Calculations with r2SCAN in the unnamed plane-wave code are used to track down the strain along [110] under uniaxial stress at which the static permittivity of SiO2 (rutile) comes to 10.50, allowing a margin of 0.09. Runs are available at -1.2, 0, +1.2 and +2.4 % and at no other settings.

The search begins at +2.4 %, where the result is 12.01.

The search began at the edge of the range, where the result turned out too high. That narrowed the options to settings on one side only, and the following run, with 0 %, gives 10.55. This result is close enough to the target of 10.50, and the search stops.